What share of Br replaced by Cl brings the density of Cs4NbBiBr12 (R-3m) to 3.12 g/cm³? We accept anything within 0.04 g/cm³ and find it with PBE calculations in the unnamed code. Keep in mind that runs are possible only at 0, 25, 66.7, 75 and 100 %, and at no other setting.

We begin at 25 %, which gives 3.76 g/cm³. The value is above the target, and one point doesn't show us the direction. A second run at 75 % gives 3.32 g/cm³.

From the last two runs, a linear estimate says about 97.7 %. We go to 100 %, as close as we can get, and the result is 3.11 g/cm³. This result is close enough to the target of 3.12 g/cm³, which ends the search.